Finding the pressure that gives GeSb2Se4 (I-4m2) a chosen density

The goal is a density of 5.69 g/cm³ for GeSb2Se4 (I-4m2), with a tolerance of 0.01 g/cm³. We vary the pressure and calculate each case with PBE in CP2K. The available settings are limited to 0, 0.5, 1 and 1.5 GPa. Other settings cannot be computed.

At 0 GPa, the starting point, the value comes out as 5.54 g/cm³. Here the result is too low. Since pressure raises the density, we can tell where to look rather than guess. The next run uses 1 GPa, and it yields 5.65 g/cm³.

Following the straight line through the last two runs leads to about 1.36 GPa. So the next run is at 1.5 GPa, which yields 5.70 g/cm³. That value is near enough to the target, so we stop after three runs.

For reference, all of these runs are collected in the table that follows. They appear in the order in which they were carried out.

```
pressure (GPa)	density (g/cm³)
0	5.54
1	5.65
1.5	5.70
```